For GeO2 (rutile), we look for the biaxial strain in the (001) plane that gives an effective hole mass of 1.289 mₑ, accepting a deviation of 0.007 mₑ. The runs are done with VASP at the PBEsol level. Keep in mind that calculations are possible at -1.2, 0, +1.2 and +2.4 % and at no other settings.

The first run, at +2.4 %, gives 1.340 mₑ. Because the opening run was made at an extreme setting and already gave a value that is too high, the search can only move in one direction. We continue with +1.2 %, which yields 1.303 mₑ. Since the last step moved toward the target but fell short, we continue in the same direction to 0 %, which yields 1.267 mₑ. Result of the search: no setting found. Neighbouring settings 0 % and +1.2 % give values on either side of the target of 1.289 mₑ, and both are outside the tolerance. Closest setting: +1.2 %, at 1.303 mₑ. Linear estimate for the target: about +0.7 %.